The question here is at which biaxial strain in the (001) plane the strain normal to the plane of Zr2Ni (I4/mcm) reaches −2.48 %, to within 0.30 %. We answer it with LDA calculations in VASP. We can run calculations at -2.4, -1.2, +1.2 and +2.4 % and at no other settings.

We start at −1.2 %, which gives 1.31 %. The value so far is too high. Since a crystal that is stretched in a plane usually gets thinner across it, the next run moves to +1.2 %, which gives −1.32 %. A linear estimate from the last two runs gives about +2.3 %. The nearest setting we can use is +2.4 %, and it yields −2.58 %. This meets the target of −2.48 % within the tolerance, so no further runs are needed.